This memo tracks a search over 12 films with (11-20) faces. Target surface energy: 1.19 J/m², within 0.05 J/m². Runs use PBEsol in VASP 6.6.1, one crystal at a time.

Mean nearest-neighbour distance for each candidate, known from earlier calculations:

| candidate | crystal structure | film | mean nearest-neighbour distance (Å) |
|---|---|---|---|
| ZnCdTeSe(11-20) | R3m | 6.4 Å | 2.499 |
| FeSe(11-20) | NiAs type | 7.4 Å | 2.343 |
| InAlSb2(11-20) | R3m | 11.2 Å | 2.699 |
| GeTe(11-20) | R3m | 6.2 Å | 2.672 |
| AlBPN(11-20) | R3m | 6.3 Å | 1.694 |
| AgAu2Sn(11-20) | P-6m2 | 6.3 Å | 2.738 |
| NiRu(11-20) | R-3m | 5.2 Å | 2.445 |
| CdO(11-20) | wurtzite | 5.5 Å | 2.129 |
| Al3Ga2SbAs4(11-20) | R3m | 4.1 Å | 2.426 |
| Si2GeC(11-20) | R3m | 7.0 Å | 1.996 |
| ScInO3(11-20) | P6_3/mmc | 3.4 Å | 2.003 |
| Al2TeC(11-20) | R3m | 7.2 Å | 2.090 |

Earlier results for films with (11-20) faces show that a larger mean nearest-neighbour distance mostly goes with a lower surface energy. This guides the choice.

Start: ScInO3(11-20), with a surface energy of 0.97 J/m². Too low. Next is a crystal with a smaller mean nearest-neighbour distance: Si2GeC(11-20), at 1.996 Å. It gives 1.21 J/m². This is the crystal that was looked for. The search ends after two runs.